# Screening crystals that contain mercury for a chosen band gap

This search covers 10 crystals that contain mercury. The target is a band gap of 1.010 eV, within 0.030 eV, and each candidate gets its own WC run in GPAW. Before the calculations, the structures were relaxed with PBEsol.

Known values of the mean atomic mass for the candidates:

```
candidate,structure,mean atomic mass (u)
HgCdTe2,Cm,142.1
Mg2HgS3,P3m1,57.6
InHg2,I4/mmm,172.0
MgCdHgSe3,P3m1,95.7
Cd2HgS3,P3m1,86.9
MgCdHgS3,P3m1,72.2
HgS,P6_3mc,116.3
GaInHgTe4,Aem2,127.9
MgCdHgTe3,P3m1,120.0
ZnHgSeS,R3m,94.3
```

Earlier results show a trend for crystals that contain mercury. A higher mean atomic mass usually comes with a smaller band gap. We choose candidates with this in mind. We start with MgCdHgTe3, which gives 0.342 eV. The value is below the target. We move to a lower mean atomic mass and try MgCdHgS3 (72.2 u), which gives 0.716 eV. Too low. Next is Mg2HgS3, whose mean atomic mass is lower, at 57.6 u. The result is 1.005 eV. This crystal fits, and the search is done after three runs.